## Finding the pressure that gives Cu3Ir (Cmmm) the wanted lattice parameter c

For Cu3Ir (Cmmm), I look for the pressure that brings the lattice parameter c to 8.36 Å, with a tolerance of 0.01 Å. Each run is a PET-MAD-S 1.6 calculation in UPET 0.3.1. The settings at which I am able to carry out runs are 0, 4, 8 and 12 GPa.

My first run is at 0 GPa. The result is 8.60 Å. My result is too high at this point. Since pressure usually shortens the lattice parameters, the next setting should be 8 GPa. It gives 8.43 Å. A linear estimate based on the last two runs gives about 11.3 GPa. Since 12 GPa is the nearest setting available, I run it and find 8.36 Å. The result is close enough to the target, so I end the search after three runs.